The aim is to find which of 9 crystals of space group P2_1/c has an entropy at 298 K of 29.97 J/(K·mol of atoms), within 0.50 J/(K·mol of atoms), calculating one candidate at a time with PET-OMAD-S in UPET 0.3.1. Each candidate's volume per atom, taken from earlier calculations, appears in the following table.

| candidate | volume per atom (Å³) |
|---|---|
| HfS2 | 19.4 |
| TiO2 | 9.5 |
| RuP4 | 15.2 |
| PdPtAs4 | 17.9 |
| HfO2 | 11.3 |
| OsAsS | 16.2 |
| RuAsS | 15.9 |
| ZrO2 | 11.6 |
| OsP4 | 15.3 |

Guiding the choice is a rule from earlier results for crystals of space group P2_1/c: a larger volume per atom mostly comes with a higher entropy at 298 K.

1. The first candidate is RuP4, with an entropy at 298 K of 19.23 J/(K·mol of atoms).
2. Since the result is too low, HfS2 is chosen next for its larger volume per atom of 19.4 Å³, and it gives 29.67 J/(K·mol of atoms).

That matches 29.97 J/(K·mol of atoms) closely enough, so the search stops after two runs.